# Density of BaZr2SnO6 (Pmm2) as a function of share of Zr replaced by Hf

The aim here is to find the share of Zr replaced by Hf at which BaZr2SnO6 (Pmm2) has a density of 8.344 g/cm³, within 0.100 g/cm³. The density was calculated with PBEsol in VASP. The setting can take only the values 0, 25, 50, 75 and 100 %, and no other values were available for the calculations.

The first run, at 0 %, gives 6.090 g/cm³.
Because the first run was made at an extreme setting and its value came out too low, the search can move in one direction only. With 50 %, the result is 7.180 g/cm³.
The last step went in the right direction but not far enough, so the next run goes further, to 100 %. It gives 8.299 g/cm³.
With 8.299 g/cm³ at 100 %, the target is met, after three runs.